Using PET-OMat-S in UPET 0.3.1, we search for the biaxial strain in the (001) plane that gives Zn2SeS (P-4m2) a mean nearest-neighbour distance of 2.417 Å, within 0.001 Å. Only the settings 0, +1, +2 and +3 % were available for the calculations.

The search begins at 0 %, with a result of 2.402 Å. The value so far is too low. Since stretching a crystal usually moves its atoms apart, the next setting should lie on the side that corrects this, so we try +2 %, which gives 2.417 Å. That is close enough to the target of 2.417 Å, and the search stops after two runs.